The mean nearest-neighbour distance of ZrTa4C5 (C2/m) depends on the thickness of a film with (100) faces. Which thickness of a film with (100) faces gives 2.138 Å, within 0.006 Å? PBEsol calculations in the unnamed code are used to find out. Runs are available only at 4.6, 9.1, 13.7 and 18.3 Å.

First run: 4.6 Å, giving 2.042 Å. The first run sat at an extreme setting and came out too low. That leaves settings on one side only. 9.1 Å is next. It gives 2.106 Å. That step was too small. The next run goes further, to 13.7 Å. It gives 2.135 Å. This meets the target of 2.138 Å. No further runs.